# Selecting among films with (110) faces by ionisation energy

Which of 13 films with (110) faces has an ionisation energy of 6.3 eV, within 0.2 eV? The ionisation energy is calculated for one candidate at a time with RPBE in GPAW 26.7.0. Before these calculations, the structures were relaxed with PBE.

The table below lists the band gap of each candidate, as known from earlier calculations.

| candidate | crystal structure | film | band gap (eV) |
|---|---|---|---|
| BeS(110) | zinc blende | 8.6 Å | 4.737 |
| SiSn(110) | zinc blende | 8.6 Å, H-capped | 1.315 |
| SnPbTe2(110) | P4/mmm | 13.0 Å | 0.758 |
| CsKF2(110) | P4/mmm | 11.7 Å | 4.285 |
| Si(110) | Ia-3 | 11.8 Å, H-capped | 0.190 |
| SiGeO4(110) | C222_1 | 5.1 Å | 4.404 |
| Ga2AsP(110) | Pmc2_1 | 3.4 Å | 2.157 |
| MgO(110) | – | 10 Å, Mg at the surface | 2.113 |
| SiCO4(110) | C222_1 | 4.5 Å | 6.697 |
| ZrTiO4(110) | Pmc2_1 | 10.8 Å | 2.983 |
| ZnS(110) | zinc blende | 5.8 Å | 2.566 |
| BN(110) | zinc blende | 3.8 Å | 0.532 |
| ZrSnSe4(110) | Imma | 8.2 Å | 0.372 |

In earlier results for films with (110) faces, the band gap and the ionisation energy mostly rise together, so a larger band gap points to a higher ionisation energy. This rule informs the choice.

A first calculation for ZrSnSe4(110) gives an ionisation energy of 5.7 eV. The value lies below the target. A larger band gap is called for, and SiSn(110), at 1.315 eV, gives 4.5 eV. Contrary to the rule of thumb, SiSn(110) takes the result further from the target. Other factors besides the band gap must play a part. We go on. Since the value is too low, the next candidate should have a larger band gap. For CsKF2(110) (4.285 eV), the result is 5.1 eV. The result falls short of the target. We therefore turn to SiCO4(110), whose band gap of 6.697 eV is larger. Its value is 8.1 eV. A straight line through the last two results puts the target at a band gap of about 5.250 eV. Among the remaining candidates, BeS(110) comes nearest with 4.737 eV, and it gives 6.4 eV. This value is close enough to the target of 6.3 eV. The search among the crystals ends here.